Among 10 crystals that contain oxygen, one with a band gap of 4.13 eV to within 0.20 eV was sought. Candidates were calculated one at a time with BLYP+D3(BJ) in SIESTA 5.4.2. Below, the candidates are listed together with their mean atomic mass, which is known beforehand.

| candidate | mean atomic mass (u) |
|---|---|
| SrSnO3 (cubic perovskite) | 51 |
| Al2O3 (R-3c) | 20 |
| GaInCu2O4 (P-6m2) | 47 |
| LiO (P6_3/mmc) | 11 |
| Mg2SiGeO6 (R3) | 25 |
| NaNO2 (Imm2) | 17 |
| SiO2 (I4_1/amd) | 20 |
| Sr6SiGeO2 (Imm2) | 66 |
| ZnSiO3 (R3c) | 28 |
| SiO2 (P6_222) | 20 |

For crystals that contain oxygen, earlier results indicate that the band gap is mostly smaller where the mean atomic mass is higher. This relation was used to choose candidates.

The search opens with ZnSiO3, whose band gap comes out at 3.77 eV. Since the value is below the target, the next choice is Mg2SiGeO6, whose mean atomic mass is lower at 25 u. The result is 4.19 eV. Hence this crystal is the one being looked for, and no further candidates need to be examined.